Question: which of 12 crystals of space group Cmmm has a volume per atom of 19.348 Å³, within 0.500 Å³? The volume per atom is calculated with r2SCAN in the unnamed plane-wave code, one candidate at a time.

Each candidate's mean atomic mass, known in advance, is given below.

```
candidate  mean atomic mass (u)
WMoO4                     57.30
TaNb3Se8                  90.95
Ga2AgAs2                  79.43
Al3Pd5                    76.63
ZrHfNb2N4                 63.94
TiW2                     138.52
Fe6Co5Ni                  57.37
AlAu                     111.98
TiW7                     166.84
SnPb3Te4                 156.34
SbPO4                     36.12
Zr3TiN4                   47.20
```

For crystals of space group Cmmm, a higher mean atomic mass has mostly gone with a larger volume per atom in earlier results, and the choice follows this.

TaNb3Se8 is calculated first and gives 23.446 Å³.

To lower the result, the next crystal has a lower mean atomic mass: ZrHfNb2N4, 63.94 u, giving 11.276 Å³.

A straight line through the last two results puts the target at a mean atomic mass of about 81.85 u. Of those left, Ga2AgAs2 (79.43 u) is nearest and gives 19.488 Å³.

This crystal meets the target 19.348 Å³, and the search ends.